This search looks for the biaxial strain in the (0001) plane that brings the volume per atom of SiGe (P-3m1) to 24.198 Å³ (tolerance 0.080 Å³). Calculations use GFN1-xTB in tblite 0.8.0. The available settings are limited to 0, +1.5, +3 and +4.5 %, and the answer must be sought among these.

Starting point 0 %, result 23.149 Å³. The value so far is too low. Since stretching a crystal usually gives it more volume, the next run uses +3 %, which gives 24.215 Å³.

That is within the tolerance, so the search stops here after two runs. For the record, interpolation between runs puts exactly 24.198 Å³ at about +2.95 %.